Looking among 12 crystals that contain iodine for a mean nearest-neighbour distance of 2.520 Å within 0.030 Å. Mean nearest-neighbour distance is calculated for one candidate at a time, with rev-vdW-DF2 in VASP. Mean atomic mass, already known, for each candidate:

```
candidate  structure  mean atomic mass (u)
CoIBr            R3m                 88.58
Sc2BiIO4      P4/mmm                 61.22
SrMgI4          R-3m                103.25
GeSnI2Br2        R3m                100.82
SiI3            C2/m                102.20
Mg3ICl5         P31m                 41.90
BaIBr           P3m1                114.71
Cr2TeI2O        Pmm2                 83.57
Cr2SI2O         Pmm2                 67.64
V2TeI2O         P4mm                 83.21
BiI             C2/m                167.94
LuTlPI           R3m                134.31
```

In earlier results for crystals that contain iodine, the mean nearest-neighbour distance is mostly larger when the mean atomic mass is higher. This is used to pick candidates. Start with BaIBr. Its mean nearest-neighbour distance is 3.309 Å. The result is too high, so Mg3ICl5 follows, its mean atomic mass lower at 41.90 u. Result 2.541 Å. This crystal meets the target of 2.520 Å within tolerance. Search ends.